### Pressure as a handle on the lattice parameter c of ScNbO4 (P-4m2)

The task is to find the pressure that brings the lattice parameter c of ScNbO4 (P-4m2) to 5.16 Å, within 0.01 Å, using PET-OMAD-S in UPET. Before guessing, remember that the setting can only be 0, 5, 10, 15 and 20 GPa, because those are the runs we are able to do.

Starting with 15 GPa, the result is 4.98 Å. We are too low at this point. The physics helps here: pressure usually shortens the lattice parameters. So we move to 5 GPa, and that gives 5.09 Å. A straight line through the last two runs hits the target at about -1.4 GPa. The nearest available setting is 0 GPa, and there we get 5.16 Å. That is within the tolerance, so we stop.